Goal: among 11 crystals of space group I4/m that contain oxygen, find one with a band gap of 3.9 eV (tolerance 0.2 eV). Each candidate is calculated separately in the unnamed code at the LDA level. Known formation energy values for the candidates, from earlier calculations:

| candidate | formation energy (eV/atom) |
|---|---|
| Sr2CaRuO6 | -2.53 |
| In2SiSnO6 | -1.80 |
| Sr2TaBiO6 | -2.84 |
| Sr2HfPbO6 | -2.86 |
| Sr2HfSnO6 | -3.16 |
| ZnAl2SiO6 | -2.28 |
| Sr2ZrHfO6 | -3.68 |
| TiMoPb2O6 | -2.24 |
| Ca2ZrTiO6 | -3.55 |
| Sr2TiMoO6 | -3.18 |
| ZnIn2SiO6 | -1.98 |

Earlier results for crystals of space group I4/m that contain oxygen show that those with a higher formation energy mostly have a smaller band gap. This guides the choice.

Run 1 is Sr2HfPbO6. Result: 2.5 eV. The result lies below the target. The next candidate therefore has a lower formation energy: Ca2ZrTiO6, at -3.55 eV/atom, which gives 2.9 eV. The result is below target. Next comes Sr2ZrHfO6, whose formation energy is lower at -3.68 eV/atom, and it gives 3.9 eV. This crystal fits the target, and the search ends after three runs.